Search over share of P replaced by As for a target lattice parameter a of In2SbP (P3m1)

The aim was to find the share of P replaced by As at which the lattice parameter a of In2SbP (P3m1) reached 4.481 Å, within 0.004 Å. Each run was an RPBE+D3 calculation in VASP. The calculations could be set up only at the following settings: 0, 33.3, 66.7 and 100 %.

The starting point was 100 %, where the value came out as 4.510 Å.

The value from the first run, made at the edge of the available settings, was too high. This left settings on one side only. 66.7 % came next and gave 4.482 Å. This met the target within the tolerance. In all, two runs were made.